## Tuning the maximum zone-centre phonon frequency without LO shift of WO3 (ReO3 type) by biaxial strain in the (001) plane

Using Quantum ESPRESSO with PBE, we search for the biaxial strain in the (001) plane giving WO3 (ReO3 type) a maximum zone-centre phonon frequency without LO shift of 602.39 cm⁻¹, within 2.00 cm⁻¹. We can run at -1, -0.5, 0, +0.5 and +1 % only.

Starting at -0.5 %, the calculation yields 580.65 cm⁻¹. Since the result falls short and a single run cannot show the direction, we probe 0 %. The result is 560.68 cm⁻¹. A straight line through the last two runs reaches the target at about -1.04 %. The nearest available setting is -1 %, which gives 602.22 cm⁻¹. This lies within the tolerance of the target, so the search ends after three runs.

The following table gives each run in turn, from first to last.

| strain (%) | max. phonon at Γ, no LO shift (cm⁻¹) |
|---|---|
| -0.5 | 580.65 |
| 0 | 560.68 |
| -1 | 602.22 |